In this example we wanted to know at which biaxial strain in the (001) plane the maximum zone-centre phonon frequency without LO shift of BaCaMg4As4 (P2/m) reached 309.6 cm⁻¹, within 0.4 cm⁻¹. We answered this with PBEsol calculations in VASP 6.6.1. We could only run calculations at -2.4, -1.6, -0.8 and 0 %, so we limited the search to these settings.

Our first run was at 0 %. It gave 303.9 cm⁻¹.

We had started at one end of the range, and the result there was already too low. Because no setting lay further out on that side, the search could only continue in the other direction. The next run used −1.6 % and returned 309.6 cm⁻¹.

This met the target of 309.6 cm⁻¹ within the tolerance, so we stopped.